# Pressure as a control parameter for the band gap of Ge2Pb3Se5 (R-3m)

We want to find the pressure at which Ge2Pb3Se5 (R-3m) has a band gap of 0.162 eV, to within 0.004 eV. The calculations are done with PBE in CP2K. The runs can only be carried out at the following settings: 0, 0.5, 1 and 1.5 GPa.

The starting point is 0 GPa, with a result of 0.245 eV.

Because the opening run was made at an extreme setting and already gave a value that is too high, the search can only move in one direction. We continue with 0.5 GPa, which yields 0.216 eV.

A straight line through the two latest points gives about 1.43 GPa. We run the nearest available setting, 1.5 GPa, and get 0.159 eV.

That is close enough to the target, and no further run is needed.